**Screening crystals of space group R3 by effective hole mass**

Which of 9 crystals of space group R3 has an effective hole mass of 0.5 mₑ, within 0.1 mₑ? The effective hole mass is calculated with PBE in VASP 6.6.1, one candidate at a time. Before starting, look at the band gap of the candidates, which earlier calculations provide:

```
candidate   band gap (eV)
Ga3In3WO12           1.89
GaInSn2O6            0.83
GaIn2BiSe6           0.69
ZrAg2WS6             0.31
MgSn2PbO6            1.72
TiSi5C6              1.67
Ti2AgSbO6            2.18
Sc2GeSnO6            2.13
LiSn2SbO6            1.44
```

To pick the next candidate, we use a trend seen in earlier results for crystals of space group R3: a larger band gap mostly comes with a larger effective hole mass.

1. Starting with LiSn2SbO6, the result is 1.7 mₑ.
2. Too high. A smaller band gap is needed, so GaIn2BiSe6 (0.69 eV) is next, giving 0.6 mₑ.

That is within the tolerance, so this crystal is the answer, found after two runs.